**Finding the biaxial strain in the (010) plane that gives YSc3AlN5 (Cm) a set density**

Using PBEsol in GPAW, we searched for the biaxial strain in the (010) plane giving a density of 4.746 g/cm³ for YSc3AlN5 (Cm), to within 0.007 g/cm³. The available runs covered -1, -0.5, 0, +0.5 and +1 % and no other settings.

A first run at +1 % gave 4.636 g/cm³. 0 % came next and gave 4.699 g/cm³. It was chosen because the value had been too low and stretching a crystal usually lowers its density.

The previous step fell short, so -0.5 %, further along, came next. It gave 4.731 g/cm³. Moving further in the same direction, we ran at -1 % and obtained 4.764 g/cm³. No available setting reached the target of 4.746 g/cm³ within the tolerance. It lay between the results for the neighbouring settings -1 % and -0.5 %, of which -0.5 % was closer at 4.731 g/cm³. Drawing a straight line between the two gave about -0.73 %.

The following table records each run in the sequence in which it was performed.

| strain (%) | density (g/cm³) |
|---|---|
| 1 | 4.636 |
| 0 | 4.699 |
| -0.5 | 4.731 |
| -1 | 4.764 |